We look for a linear thermal expansion coefficient at 300 K of 36.22 ×10⁻⁶/K, within 0.80 ×10⁻⁶/K, among 9 crystals of space group P4/mmm that contain fluorine. Each candidate gets its own PBEsol calculation in Quantum ESPRESSO. Earlier calculations give the Debye temperature for each candidate. The values are listed below.

<table>
<tr><th>candidate</th><th>elastic Debye temperature (K)</th></tr>
<tr><td>K2HF</td><td>327.7</td></tr>
<tr><td>CaCdF4</td><td>386.8</td></tr>
<tr><td>CsRbF2</td><td>190.9</td></tr>
<tr><td>CaPbF4</td><td>309.0</td></tr>
<tr><td>BaSrF4</td><td>318.4</td></tr>
<tr><td>Na2HF</td><td>485.9</td></tr>
<tr><td>Cs2HF</td><td>161.4</td></tr>
<tr><td>SrCaF4</td><td>420.9</td></tr>
<tr><td>RbKF2</td><td>267.3</td></tr>
</table>

For crystals of space group P4/mmm that contain fluorine, Debye temperature and linear thermal expansion coefficient at 300 K mostly move in opposite directions in earlier results. A higher Debye temperature thus points to a smaller linear thermal expansion coefficient at 300 K. This rule is limited to crystals of space group P4/mmm that contain fluorine.

The search begins with Cs2HF. The result is 43.19 ×10⁻⁶/K.

This is too high. The next candidate should have a higher Debye temperature. RbKF2, at 267.3 K, gives 35.47 ×10⁻⁶/K.

This crystal meets the target. No further candidates are needed.